Question: which of 9 films that contain nitrogen reaches a work function of 3.81 eV, to within 0.04 eV? Candidates are run one after another with PBEsol in the unnamed code. The table below lists the mean nearest-neighbour distance of each candidate, as found in earlier calculations.

| candidate | crystal structure | film | mean nearest-neighbour distance (Å) |
|---|---|---|---|
| Th3Zr2N5(001) | – | 13 Å, Zr at the surface | 2.3088 |
| Hf2Ti2C3N(11-20) | R-3m | 7.9 Å | 2.1175 |
| Ta2CN(110) | Cmc2_1 | 8.2 Å | 2.1360 |
| Th3Sc2N5(001) | – | 13 Å, Sc at the surface | 2.2483 |
| Hf2NbVN4(010) | Cm | 4.7 Å | 2.0551 |
| HfTiNbN3(11-20) | P3m1 | 6.2 Å | 2.0479 |
| ThN(001) | rock salt | 10.2 Å | 2.4311 |
| VMoN2(11-20) | P-6m2 | 4.2 Å | 1.9849 |
| Th3Ti2N5(001) | – | 13 Å, Ti at the surface | 2.1885 |

In earlier results for films that contain nitrogen, the ones with a larger mean nearest-neighbour distance have mostly had a smaller work function. We use this to pick the next candidate.

First up is ThN(001). Its work function comes out at 2.19 eV. Too low. We move to a smaller mean nearest-neighbour distance and try HfTiNbN3(11-20) (2.0479 Å), which gives 3.27 eV. The result is below the target, so the next candidate should have a smaller mean nearest-neighbour distance. VMoN2(11-20), with 1.9849 Å, comes out at 4.05 eV. This search comes up empty. The results from three runs and the selection rule put the wanted mean nearest-neighbour distance between 1.9849 Å and 2.0479 Å, and no remaining candidate has a value in that span. For reference, the closest was VMoN2(11-20) at 4.05 eV.